# Searching crystals of space group R-3 for a target longitudinal speed of sound

The aim is to find, among 11 crystals of space group R-3, one with a longitudinal speed of sound of 3.1 km/s to within 0.2 km/s. I compute the longitudinal speed of sound for one candidate at a time using PET-OMat-S in UPET. From earlier calculations, I have the following values of volume per atom for the candidates.

<table>
<tr><th>candidate</th><th>volume per atom (Å³)</th></tr>
<tr><td>HfZnO3</td><td>11.87</td></tr>
<tr><td>MgRuO3</td><td>10.75</td></tr>
<tr><td>ScVB2O6</td><td>9.85</td></tr>
<tr><td>TiFeBi2O6</td><td>13.03</td></tr>
<tr><td>MgCo4S6</td><td>14.13</td></tr>
<tr><td>Ba2Zr2Hf3O12</td><td>14.44</td></tr>
<tr><td>MnCoC2O6</td><td>10.21</td></tr>
<tr><td>NiCu5Sn6</td><td>18.99</td></tr>
<tr><td>Sc2AlFeO6</td><td>10.71</td></tr>
<tr><td>NiAu5Sn6</td><td>22.67</td></tr>
<tr><td>W3MoO12</td><td>14.23</td></tr>
</table>

For crystals of space group R-3, earlier results indicate that the longitudinal speed of sound is mostly lower where the volume per atom is larger. This guides my choice.

The first candidate is Ba2Zr2Hf3O12, for which I obtain 5.3 km/s. With the result above the target, I move to NiCu5Sn6, whose volume per atom of 18.99 Å³ is larger. The calculation gives 3.9 km/s. The last two results, joined by a straight line, place the target at a volume per atom of roughly 21.59 Å³. I take NiAu5Sn6, whose volume per atom of 22.67 Å³ is closest, and obtain 3.0 km/s. This crystal is the one sought, as its value is close enough to 3.1 km/s to meet the tolerance.